The share of Ga replaced by In at which the transverse speed of sound of Ga5As3P2 (Imm2) reaches 2.680 km/s within 0.020 km/s is sought. It is determined by PET-OMat-S calculations with UPET. The settings available for runs are limited to 40, 60, 80 and 100 %.

Starting at 80 %, the result is 2.453 km/s.

Since the result is too low and one run does not show the direction, 60 % is tried next. The result is 2.538 km/s.

From a straight line through the last two results, the target is expected at about 27 %. The run at 40 %, the nearest possible, gives 2.675 km/s.

This is within the tolerance, and the search ends.